# Finding the pressure that gives KLaS2 (R-3m) the wanted lattice parameter c

Using PET-OMat-S in UPET 0.3.1, I search for the pressure at which the lattice parameter c of KLaS2 (R-3m) equals 21.33 Å, within 0.05 Å. The settings at which I am able to carry out runs are 0, 1.5, 3 and 4.5 GPa.

The first run, at 1.5 GPa, gives 21.70 Å. My result is too high at this point. Since pressure usually shortens the lattice parameters, the next setting should be 4.5 GPa. It gives 21.07 Å. From the last two runs, a straight line suggests about 3.3 GPa. I take 3 GPa, the nearest available setting, which gives 21.36 Å. This result lies within the tolerance of the target value, so no further run is needed.